## Finding the share of W replaced by Mo that gives NbW3Te8 (Pm) a wanted mean nearest-neighbour distance

Calculations with PBE+D3(BJ) in the unnamed plane-wave code are used to determine the share of W replaced by Mo at which the mean nearest-neighbour distance of NbW3Te8 (Pm) comes to 2.744 Å, within a tolerance of 0.001 Å. In answering it, we can draw only on calculations at 0, 33.3, 66.7 and 100 %, the settings at which runs are possible.

The search opens with a run at 100 %, and the result is 2.741 Å. An extreme setting was used for the first run, and the value it produced is too low. This leaves settings on one side only, and the natural next step is 33.3 %. That run gives 2.748 Å.

A linear estimate from the last two runs places the target at roughly 71 %, so the next run is at the nearest available setting, 66.7 %. It gives 2.744 Å. This lies within the tolerance of the target, so the search ends here.